# Progress on a search of crystals that contain tellurium by band gap

Which of the 8 crystals that contain tellurium reaches a band gap of 2.6 eV, within 0.1 eV? We answer this by calculating candidates one at a time with revPBE0 in VASP. We did not relax the structures with the same method. They had been relaxed with r2SCAN before these calculations.

Below is the mean atomic mass of each candidate, which is available before any of the new calculations.

| candidate | structure | mean atomic mass (u) |
|---|---|---|
| ZnCdTeSe | Pmm2 | 96 |
| Mg3HgTe4 | P-43m | 98 |
| MgTe | wurtzite | 76 |
| MgHg3Te4 | P-43m | 142 |
| BeCdTeSe | Pmm2 | 82 |
| MgTe | zinc blende | 76 |
| CdHgTeSe | Pmm2 | 130 |
| MgHgTe2 | P-4m2 | 120 |

For crystals that contain tellurium, previous results suggest that the mean atomic mass and the band gap tend to move in opposite directions: a higher mean atomic mass mostly means a smaller band gap. The search makes use of this.

1. A first run for MgTe (wurtzite) yields 4.1 eV.
2. The result is above the target, which points to a crystal with a higher mean atomic mass. Next is MgHgTe2 (120 u), giving 2.1 eV.
3. Since the value is too low, we picked Mg3HgTe4, which has a lower mean atomic mass of 98 u. The result is 2.7 eV.

The target is reached by Mg3HgTe4, at 2.7 eV. In total the search took three runs.